For MoSiC2 (P3m1), we search for the thickness of a film with (11-20) faces that gives a mean nearest-neighbour distance of 1.889 Å within 0.002 Å. The runs use r2SCAN in the unnamed plane-wave code. Calculations are available only at 4.7, 6.2, 7.8 and 9.4 Å.

We start at 4.7 Å. This gives 1.860 Å.

The search began at an end of the available settings. That result falls short of the target. The next candidate is 7.8 Å, on the only side left. It yields 1.888 Å. This meets the target of 1.889 Å: at 7.8 Å, the value is 1.888 Å. The search took two runs.